Problem: which of the 13 crystals that contain bromine has a maximum zone-centre phonon frequency without LO shift of 178.88 cm⁻¹, to within 20.00 cm⁻¹? The maximum zone-centre phonon frequency without LO shift is calculated with r2SCAN+D3(BJ) in VASP 6.6.1, one candidate at a time. Earlier calculations give the mean nearest-neighbour distance of each candidate, listed below.

<table>
<tr><th>candidate</th><th>structure</th><th>mean nearest-neighbour distance (Å)</th></tr>
<tr><td>ZrPbBr6</td><td>P312</td><td>2.686</td></tr>
<tr><td>HgBr</td><td>I4/mmm</td><td>2.589</td></tr>
<tr><td>GePbBr6</td><td>P312</td><td>2.565</td></tr>
<tr><td>BiTeBr</td><td>Pnma</td><td>3.007</td></tr>
<tr><td>TiPbBr6</td><td>P312</td><td>2.580</td></tr>
<tr><td>SnPbBr6</td><td>P312</td><td>2.682</td></tr>
<tr><td>BiSBr</td><td>Pnma</td><td>2.748</td></tr>
<tr><td>GePBr</td><td>P6_3mc</td><td>2.515</td></tr>
<tr><td>AgBr</td><td>rock salt</td><td>2.868</td></tr>
<tr><td>CsBr</td><td>CsCl type</td><td>3.712</td></tr>
<tr><td>SiBr3</td><td>C2/m</td><td>2.202</td></tr>
<tr><td>BeBr2</td><td>Ibam</td><td>2.189</td></tr>
<tr><td>HgBr2</td><td>P4_2/nmc</td><td>2.652</td></tr>
</table>

We are guided by earlier results for crystals that contain bromine: where the mean nearest-neighbour distance is larger, the maximum zone-centre phonon frequency without LO shift is mostly lower. Starting with BeBr2, the calculated maximum zone-centre phonon frequency without LO shift is 598.17 cm⁻¹. The value is too high. Moving to a larger mean nearest-neighbour distance, BiTeBr (3.007 Å) gives 154.18 cm⁻¹. A linear estimate from the last two results gives a mean nearest-neighbour distance of roughly 2.961 Å. The closest remaining candidate is AgBr, at 2.868 Å, which gives 91.87 cm⁻¹. The result for AgBr moved away from the target, against the rule of thumb, so the mean nearest-neighbour distance is not all that counts. The search continues. Since the value falls short of the target, we choose a smaller mean nearest-neighbour distance: HgBr2 (2.652 Å), which gives 165.01 cm⁻¹. This is the crystal we were looking for, so the search ends here.